Crystals of space group P3m1 that contain sulfur screened by band gap

This search looked for a crystal among 9 crystals of space group P3m1 that contain sulfur whose band gap came to 1.70 eV within 0.08 eV, calculating each candidate in turn with HSE06@PBE in GPAW. Before these calculations, all structures had been relaxed using LDA.

The known values of mean atomic mass for the candidates were:

| candidate | mean atomic mass (u) |
|---|---|
| MgZn5S6 | 45.3 |
| Zn4SeS3 | 54.6 |
| MgCdS2 | 50.2 |
| ZnCd3S4 | 66.4 |
| Cd8SeS7 | 75.2 |
| Zn6SeS5 | 52.6 |
| Mg3ZnS4 | 33.3 |
| Ge3TeSeS | 76.1 |
| CdPbS2 | 95.9 |

Among crystals of space group P3m1 that contain sulfur, a higher mean atomic mass had mostly gone with a smaller band gap in earlier results, and the candidates were chosen accordingly. Zn4SeS3 was calculated first and gave 2.93 eV. A result that high called for a higher mean atomic mass. The next candidate, Ge3TeSeS, with a mean atomic mass of 76.1 u, gave 0.37 eV. The linear estimate from the last two results pointed to a mean atomic mass of about 64.9 u, and ZnCd3S4, whose mean atomic mass was 66.4 u, came closest of the remaining crystals. It gave 2.36 eV. A linear estimate through the last two results suggested a mean atomic mass near 69.6 u. The nearest remaining candidate, Cd8SeS7 at 75.2 u, yielded 1.73 eV. This was the crystal that had been looked for, and the search ended.